In this example we search 11 crystals that contain aluminium for an effective hole mass of 0.49 mₑ, allowing 0.03 mₑ, and we calculate the effective hole mass of one candidate at a time with PBEsol in Quantum ESPRESSO. Each candidate's minimum direct gap is already available from earlier calculations, and the table below sets these values out.

```
candidate    structure  minimum direct gap (eV)
Al2Ga2P3Cl3         C2                      1.2
MgAl4CdO8        F-43m                      3.5
Y2AlIn3N6           Cm                      0.6
Al3Ga2AsP4        Imm2                      1.4
Al7GaN8             Cm                      3.8
Al2GaIn2As5         Cm                      0.5
AlGa4InP6           Cm                      1.2
AlB2N3            Imm2                      3.1
Sc3AlGa2N6          Cm                      2.7
AlGa2As3         I-4m2                      0.8
AlGa2N3         P6_3mc                      2.5
```

For crystals that contain aluminium, earlier results suggest that the minimum direct gap and the effective hole mass tend to rise together: a larger minimum direct gap mostly comes with a larger effective hole mass. This helps us choose among the candidates.

Beginning with AlGa2As3, we find an effective hole mass of 0.12 mₑ. As the last result is too low, we pick AlGa2N3, whose minimum direct gap of 2.5 eV is larger, and find 0.58 mₑ. As the last result is too high, we pick Al3Ga2AsP4, whose minimum direct gap of 1.4 eV is smaller, and find 0.27 mₑ. At this point the search can go no further. The rule we have followed, together with what the calculations have shown, puts the minimum direct gap of the wanted crystal somewhere between 1.4 eV and 2.5 eV, yet none of the remaining candidates lies there. Of everything computed in the three runs, the value for AlGa2N3 came closest, at 0.58 mₑ.